Here the search is over 14 crystals that contain nitrogen for a density of 8.439 g/cm³, allowing 0.500 g/cm³. The calculations are done one at a time with AM05 in Quantum ESPRESSO 7.5. As a guide, the mean atomic mass of all candidates is listed here.

| candidate | structure | mean atomic mass (u) |
|---|---|---|
| Ti2N | CdI2 type | 36.58 |
| NbRuN2 | P-6m2 | 55.50 |
| GaN | wurtzite | 41.87 |
| GaAlN2 | P3m1 | 31.18 |
| TaN | rock salt | 97.48 |
| TiSiN2O | P2_1 | 23.99 |
| HfTiN2 | P4/mmm | 63.59 |
| HfMoN2 | P-6m2 | 75.61 |
| Pt3N | P6_322 | 149.81 |
| NbMoCN | P3m1 | 53.72 |
| Si3N4 | P6_3/m | 20.04 |
| Ta2NbN3 | R32 | 82.80 |
| Si5GeN8 | F-43m | 23.22 |
| GaN | rock salt | 41.87 |

Among crystals that contain nitrogen, the earlier results show a trend: a higher mean atomic mass mostly comes with a higher density. This tells us where to look.

First up is Si5GeN8, and its density is 4.501 g/cm³. Since the result is too low, I moved to a crystal with a higher mean atomic mass, namely NbRuN2 (55.50 u), which gives 8.978 g/cm³. Drawing a straight line through the last two points, the target corresponds to a mean atomic mass near 51.61 u. The nearest remaining crystal is NbMoCN (53.72 u), which gives 8.527 g/cm³. So this is the one, and the search ends after three runs.